## The biaxial strain in the (001) plane at which SiO2 (rutile) reaches a target minimum direct gap

This section looks at the minimum direct gap of SiO2 (rutile). We look for the biaxial strain in the (001) plane where it equals 5.0 eV, within 0.1 eV. All runs use LDA in Quantum ESPRESSO. The structures used here come from an earlier relaxation with PBE. The runs are limited to -3.6, -2.4, -1.2 and 0 %.

The first run is at −3.6 %. It gives 5.7 eV. The search started at one end of the range, and the result was too high. That leaves only the settings on one side. I chose −2.4 % for the next run. The result was 5.4 eV. A straight line through the last two runs reaches the target at about −0.8 %. The nearest setting we can use is −1.2 %. It gives 5.2 eV. Fitting a straight line to the last two runs, we expect the target at about 0.0 %. We run at 0 %, as close as we can get. The result is 5.0 eV. This result is within the tolerance. The search took four runs in total.